Calculations with HSE06@PBE in GPAW are used to locate the biaxial strain in the (010) plane at which the band gap of Si3Ge3N8 (C2) reaches 3.80 eV to within 0.01 eV. Prior to these calculations, the structures were relaxed with PBE. Runs are limited to 0, +0.75, +1.5 and +2.25 %, and no intermediate settings are available.

We begin at 0 %, which gives 4.08 eV. At the extreme setting used first, the value was too high. Settings on one side are therefore the only ones left, and +0.75 % was tried next. It gave 4.01 eV. The last step went the right way but not far enough, so the next run is at +2.25 %, further on. It gives 3.81 eV. The deviation from the target is now within the tolerance. In all, three runs were made.